# Locating a desired density among crystals of space group P-6m2 that contain oxygen

We sought, among 12 crystals of space group P-6m2 that contain oxygen, one with a density of 6.80 g/cm³, within 0.20 g/cm³. The density was calculated for one candidate at a time, using PET-OMAD-S in UPET.

Already known for all candidates, the mean atomic mass is shown below.

| candidate | mean atomic mass (u) |
|---|---|
| LiO | 11 |
| Sc2AlGaO6 | 28 |
| ZnIn2SnO6 | 51 |
| Ag2SnPbO4 | 76 |
| In2CO | 64 |
| Al2InCuO4 | 37 |
| LaScO3 | 46 |
| Y2ScAlO6 | 35 |
| KSrCO3F | 29 |
| Sc2InCuO4 | 42 |
| Mg2ZnO3 | 27 |
| HfSiO4 | 45 |

Among crystals of space group P-6m2 that contain oxygen, a higher mean atomic mass has mostly gone with a higher density in earlier results. The search was guided by this relation.

With Ag2SnPbO4 as the first candidate, the density is 7.64 g/cm³.

Next, In2CO was chosen for its lower mean atomic mass of 64 u, since the previous value was too high. It yields 6.96 g/cm³.

With this result within the tolerance, the crystal meets the target of 6.80 g/cm³, and no further candidates were examined.